The aim here is to find the pressure for which SnSiO4 (Cmmm) has a mean nearest-neighbour distance of 1.834 Å, to within 0.001 Å. Calculations were carried out with LAMMPS 22 Jul 2025 at the rigid-ion Morse level. Runs are available at 0, 2, 4 and 8 GPa and at no other settings.

The first run, at 0 GPa, gives 1.842 Å. The current value is too high. As pressure usually brings the atoms closer together, the appropriate next setting is 2 GPa, and this yields 1.838 Å. The last two values, joined by a straight line, point to about 4.0 GPa. Since 4 GPa is the closest available setting, it was used next and gives 1.834 Å. This meets the target within the tolerance, and the search is therefore complete.